Finding the biaxial strain in the (0001) plane that gives GaBAsN (P-6m2) a chosen strain normal to the plane

The task is to find the biaxial strain in the (0001) plane at which GaBAsN (P-6m2) has a strain normal to the plane of −0.325 %, to within 0.040 %. The calculations use LDA in SIESTA. Only the following settings are available for runs: -1, -0.5, +0.5 and +1 %.

The first run, at +1 %, gives −0.500 %.

At this stage the value is too low. Physics helps with the next step: a crystal that is stretched in a plane usually gets thinner across it. We therefore choose +0.5 %, which gives −0.309 %.

This result is close enough to the target of −0.325 %, and we stop here after two runs.